Which of 8 crystals that contain niobium has a density of states near the Fermi level of 1.41 states/eV per atom, within 0.02 states/eV per atom? We calculate the density of states near the Fermi level for one candidate at a time, with optB86b-vdW in VASP. Before these calculations we relax all structures with r2SCAN. The table gives the known mean atomic mass of each candidate.

<table>
<tr><th>candidate</th><th>structure</th><th>mean atomic mass (u)</th></tr>
<tr><td>HfTi2NbSi4</td><td>Pmmm</td><td>59.9</td></tr>
<tr><td>Nb6AlIn</td><td>Pm-3</td><td>87.4</td></tr>
<tr><td>Ta3Nb2N5</td><td>Amm2</td><td>79.9</td></tr>
<tr><td>NbN</td><td>wurtzite</td><td>53.5</td></tr>
<tr><td>NbMo2CN2</td><td>I4mm</td><td>54.1</td></tr>
<tr><td>TaNbP2</td><td>R-3m</td><td>84.0</td></tr>
<tr><td>TaNbWC3</td><td>P3m1</td><td>82.3</td></tr>
<tr><td>TaNbAs2</td><td>R-3m</td><td>105.9</td></tr>
</table>

Among crystals that contain niobium, a higher mean atomic mass mostly goes with a higher density of states near the Fermi level, as earlier results show. This guides our next pick. Candidate one is NbMo2CN2. The calculation gives 0.56 states/eV per atom. Below the target. Next comes Nb6AlIn, with a higher mean atomic mass of 87.4 u. It gives 1.41 states/eV per atom. That matches the target of 1.41 states/eV per atom, and we stop here after two runs.